The task is to find the biaxial strain in the (001) plane for which the volume per atom of Pd2SiGe (Pmc2_1) equals 15.4 Å³, allowing 0.1 Å³. Runs are done with PBEsol in VASP. Calculations are limited to the settings -3, -1.5, 0, +1.5 and +3 %.

Began at -3 % and got 14.8 Å³. The result is too low, and stretching a crystal usually gives it more volume. Moved to -1.5 % accordingly, which gives 15.0 Å³. From a linear estimate the target lies at about +1.5 %. The run at +1.5 %, as near as is available, gives 15.4 Å³. Inside the tolerance, so search finished. Total: three runs.